The task is to find the biaxial strain in the (001) plane for which the volume per atom of GaAs (zinc blende) equals 23.165 Å³, allowing 0.050 Å³. Runs are done with PET-MAD-S 1.6+D3(BJ) in UPET. We are restricted to 0, +1.5, +3 and +4.5 %. Any other setting cannot be run.

Run 1, at +4.5 %, gives 23.511 Å³. As the value is too high and stretching a crystal usually gives it more volume, the search moves to +1.5 %. This gives 22.800 Å³. Drawing a straight line through the last two points puts the target near +3.0 %. The closest setting on offer is +3 %. Result: 23.154 Å³. Inside the tolerance, so search finished. Total: three runs.